**Finding the shear strain between [110] and [001] that gives K2TaNbO6 (P4/mmm) a chosen mean nearest-neighbour distance**

For K2TaNbO6 (P4/mmm), the mean nearest-neighbour distance should reach 2.1482 Å, within 0.0004 Å. The shear strain between [110] and [001] needed is found with PBEsol in VASP. The choice is limited to 0, +1.5, +3 and +4.5 %, since runs are possible only there.

The first run, at 0 %, gives 2.1571 Å. At the first setting, which lies at one end of those available, the value is too high. It follows that the next candidate is +3 %. This run gives 2.1511 Å. A straight line through the last two runs reaches the target at about +4.5 %. The nearest available setting, +4.5 %, gives 2.1483 Å. That is close enough to 2.1482 Å. The search needed three runs in all.

The following table gives every run in the sequence in which it was carried out.

```
strain (%)  mean nearest-neighbour distance (Å)
0                                        2.1571
3                                        2.1511
4.5                                      2.1483
```